### Matching a set density for Al2Os (I4/mmm) by varying the biaxial strain in the (001) plane

Runs with r2SCAN in the unnamed code are used to determine the biaxial strain in the (001) plane at which Al2Os (I4/mmm) has a density of 9.58 g/cm³, within 0.02 g/cm³. Runs can be carried out at -1.6, -0.8, 0, +0.8 and +1.6 %, and nowhere in between.

The first run, at 0 %, gives 9.79 g/cm³. At this stage the result is too high. It is known that stretching a crystal usually lowers its density, so the search moved to +0.8 %, which gave 9.69 g/cm³. A linear estimate from the last two runs puts the target at roughly +1.68 %. The closest setting available is +1.6 %, and it gives 9.59 g/cm³. The result is within the tolerance, and no further runs are needed.